Searching among crystals of space group P31m for a chosen minimum direct gap

This study searches among 8 crystals of space group P31m for one with a minimum direct gap of 3.18 eV, to within 0.10 eV, calculating candidates one by one with G0W0@PBE in VASP 6.6.1. The geometries of the crystals come from an earlier relaxation with PBE. The mean atomic mass is already known for each candidate and is listed in the following table.

\begin{tabular}{lr}
\hline
candidate & mean atomic mass (u) \\
\hline
Al5InN6 & 27.8 \\
Si5Sn & 43.2 \\
Si5Ge & 35.5 \\
MgZn5O6 & 37.3 \\
Al5GaN6 & 24.1 \\
ScAl2In3N6 & 44.0 \\
Si5GeC6 & 23.8 \\
Al2In3BN6 & 41.1 \\
\hline
\end{tabular}

Earlier results for crystals of space group P31m show that those with a higher mean atomic mass mostly have a smaller minimum direct gap. This trend guides the choice of the next candidate. Starting with Si5Ge, we obtain 1.32 eV. As the result falls short of the target, we turn to a crystal with a lower mean atomic mass, namely Si5GeC6 (23.8 u), which yields 3.17 eV. That value is close enough to the target of 3.18 eV, so this crystal is the one sought.